## Setting the volume per atom of CoSi (P2_13) by varying the biaxial strain in the (001) plane

Our question concerns CoSi (P2_13): which biaxial strain in the (001) plane yields a volume per atom of 11.69 Å³ within 0.03 Å³? We proceed by running GFN1-xTB calculations in tblite. Calculations are available only at -1.5, 0, +1.5 and +3 %, so the answer has to be one of these settings.

Starting at 0 %, we find 11.49 Å³. At present the result is too low. We know that stretching a crystal usually gives it more volume, and this points towards +1.5 %. That setting gives 11.69 Å³. This lies within the tolerance, so 11.69 Å³ counts as reached after two runs in total.